**Searching crystals of space group R3 for a chosen bulk modulus**

The task is to find which of 16 crystals of space group R3 has a bulk modulus of 150 GPa, within 5 GPa. The bulk modulus is calculated for one candidate at a time with SevenNet-0 in SevenNet 0.13.0. Earlier calculations give the volume per atom of each candidate, listed in the table below.

```
candidate,volume per atom (Å³)
Ti2ZnNiO6,10.52
Mg2TiSiO6,9.78
Mg2HfSiO6,10.31
LaScIn2O6,13.85
Co6PdPtSi8,11.84
CdCoSn2O6,12.62
Li7HfO6,9.99
AlFeBi2O6,11.97
LiGaSn2O6,11.38
Mg2ZrSiO6,10.35
Y2AlInO6,12.48
Ga6AsP5,21.30
ScAlGa2O6,10.16
ScAl2SbO6,10.58
Ti2AlBiO6,11.34
Co4Se7S,16.36
```

To choose the next candidate, the workflow relies on earlier results for crystals of space group R3: in these, a larger volume per atom mostly comes with a lower bulk modulus.

The first candidate is LaScIn2O6, and its bulk modulus comes out as 132 GPa. Since the value is too low, we pick Y2AlInO6, whose volume per atom is smaller at 12.48 Å³. The calculation gives 127 GPa. Here the rule of thumb fails: the result for Y2AlInO6 lies further from the target. The volume per atom is only part of the picture, and the search continues. Since the value is too low, we pick ScAl2SbO6, whose volume per atom is smaller at 10.58 Å³. The calculation gives 141 GPa. Too low, so we choose a smaller volume per atom. The next candidate is Mg2TiSiO6 (9.78 Å³), which gives 168 GPa. Fitting a straight line to the last two results places the target at a volume per atom of about 10.31 Å³. Mg2HfSiO6, at 10.31 Å³, is the closest of those left, and its result is 155 GPa. This crystal therefore meets the target of 150 GPa, and the search is complete after five runs.